## Searching crystals that contain strontium for a given effective hole mass

In this exercise we search among 11 crystals that contain strontium for one whose effective hole mass is 0.897 mₑ within 0.040 mₑ. Each candidate is calculated in turn with LDA in GPAW. Earlier calculations give the band gap of each candidate, as listed in the table below.

<table>
<tr><th>candidate</th><th>band gap (eV)</th></tr>
<tr><td>BaSr2Zn3O6 (C2)</td><td>2.3</td></tr>
<tr><td>NaSrLiGeS4 (I-4)</td><td>2.2</td></tr>
<tr><td>BaSrZrTiO6 (F-43m)</td><td>2.4</td></tr>
<tr><td>SrCaCd4P4 (C2/m)</td><td>0.8</td></tr>
<tr><td>Sr2SiGeO6 (P4/mmm)</td><td>1.4</td></tr>
<tr><td>SrCaMg4Sb4 (C2/m)</td><td>0.8</td></tr>
<tr><td>Sr3HfTi2O9 (P-3m1)</td><td>2.3</td></tr>
<tr><td>SrSnS2 (P2_1/c)</td><td>1.0</td></tr>
<tr><td>BaSrLi2P2 (Imm2)</td><td>1.0</td></tr>
<tr><td>SrAlSiH (P3m1)</td><td>0.4</td></tr>
<tr><td>SrCaZrTiO6 (P-42c)</td><td>2.8</td></tr>
</table>

To guide the choice, we use what earlier results for crystals that contain strontium show, namely that a larger band gap usually comes with a larger effective hole mass.

1. We start with SrSnS2, for which the calculation gives 0.217 mₑ.
2. That falls short, so we pick a candidate with a larger band gap, namely NaSrLiGeS4 (2.2 eV), which yields 1.235 mₑ.
3. Since the result is too high, we choose Sr2SiGeO6, whose band gap of 1.4 eV is smaller. The calculation gives 0.911 mₑ.

With this result the search ends, since the crystal matches the target of 0.897 mₑ.